The aim is to find the strain along [001] under uniaxial stress at which the volume per atom of NbCrN2 (P4/mmm) reaches 9.76 Å³, within 0.01 Å³. This is determined by calculations with PBEsol in VASP 6.6.1. No settings other than -0.8, 0, +0.8 and +1.6 % are accessible in the calculations.

Starting at +0.8 % gave 9.71 Å³.

As the result is too low and stretching a crystal usually gives it more volume, the search was moved accordingly. With +1.6 %, 9.76 Å³ was obtained.

This is within the tolerance of the target, and the search was ended after two runs.